Here we search for the pressure that brings the volume per atom of Ni2CuSn (Amm2) to 12.829 Å³, to within 0.020 Å³. Each trial is a calculation with r2SCAN in the unnamed plane-wave code. Only 0, 1.5, 3, 4.5 and 6 GPa are available as settings for the runs, and any answer must be chosen from among them.

The first run is made at 6 GPa and gives a value of 12.525 Å³. Since the result so far is too low and since pressure lowers the volume per atom, the sensible next step is 3 GPa. Running it gives 12.727 Å³.

A linear estimate from the last two runs points to roughly 1.5 GPa. The nearest setting we can use is 1.5 GPa, which gives 12.835 Å³. This is close enough to 12.829 Å³ to count as a match, so no further runs are needed. In total we made three runs.